## Selection among crystals of two elements by bulk modulus

From a set of 10 crystals of two elements, a crystal with a bulk modulus of 55.0 GPa is sought, with a tolerance of 6.0 GPa. The bulk modulus is computed for one candidate at a time using PET-OMat-S in UPET.

Earlier calculations provide the volume per atom for every candidate, as summarised in the following table.

| candidate | structure | volume per atom (Å³) |
|---|---|---|
| VAu3 | Cu3Au type | 17.530 |
| Ta2Ag | I4/mcm | 18.197 |
| Si3Sb4 | P31c | 30.199 |
| TaPt | P4/nmm | 16.959 |
| YAs | rock salt | 24.773 |
| SrSi2 | CdI2 type | 23.585 |
| Ru3Sn2 | R-3m | 17.962 |
| ZnRh | CsCl type | 13.808 |
| InS | rock salt | 23.039 |
| AlNi4 | I4/m | 11.164 |

In earlier results for crystals of two elements, those with a larger volume per atom have mostly shown a lower bulk modulus. The search makes use of this relation when selecting candidates. The first candidate is ZnRh, whose bulk modulus comes out as 165.6 GPa. This is too high, so a crystal with a larger volume per atom is chosen next: InS, with a volume per atom of 23.039 Å³. It gives 52.7 GPa. This crystal meets the criterion, and no further candidates need to be examined.